**Picking out one of the crystals that contain sulfur by its minimum direct gap**

This search asks which of 14 crystals that contain sulfur reaches a minimum direct gap of 1.602 eV, within 0.070 eV. We use r2SCAN in GPAW and calculate one candidate at a time. Before these calculations, the structures had been relaxed with another method, LDA.

Here are the candidates with their mean atomic mass, which is known in advance.

```
candidate           mean atomic mass (u)
K3NaS2 (Fd-3m)                     34.07
NaAg2SbS4 (I-42m)                  61.09
ZnAl2Se2S2 (Cmm2)                  48.77
AlCdS2Cl (P2/m)                    47.79
ScAlGa2S6 (R3)                     40.37
BaCuSF (P4/nmm)                    62.98
K2S (antifluorite)                 36.75
Ga2S3 (Cc)                         47.13
AlGa2InS6 (R3)                     47.36
ZnGa2Se2S2 (Cmm2)                  60.98
ZnS (wurtzite)                     48.72
NaAlSeS (R3m)                      40.25
InCdS2Cl (P2/m)                    65.36
NaAg3S2 (Fd-3m)                    68.45
```

For crystals that contain sulfur, earlier results show that the mean atomic mass and the minimum direct gap mostly move in opposite directions, so that a higher mean atomic mass goes with a smaller minimum direct gap. We used this trend to pick the next candidate.

We start with K2S. Its minimum direct gap is 3.250 eV.

That lies above the target, so we move to BaCuSF, which has a higher mean atomic mass of 62.98 u. The calculation gives 1.817 eV.

The last two results define a straight line, which meets the target at a mean atomic mass of about 66.92 u. Of the remaining candidates, NaAg3S2 with 68.45 u is nearest to this, and it gives 1.621 eV.

This crystal is therefore the one we set out to find, with 1.602 eV as the target, and no further candidates needed checking.